At which thickness of a film with (10-10) faces does AlCo (R-3m) have a mean nearest-neighbour distance of 2.362 Å, within 0.003 Å? Calculations with PET-OMat-S in UPET provide the answer. The calculations can only be run at the following settings: 3.9, 4.6, 5.4 and 6.2 Å.

A first calculation at 3.9 Å yields 2.355 Å. Since the first run, made at the end of the range, gave a value that was too low, every setting that could raise it lies on the same side. We take 5.4 Å next and find 2.388 Å. The target thus lies between the results at 3.9 Å and 5.4 Å, so the next run is at 4.6 Å, between the two. It gives 2.362 Å. This is within the tolerance of the target, so the search ends here.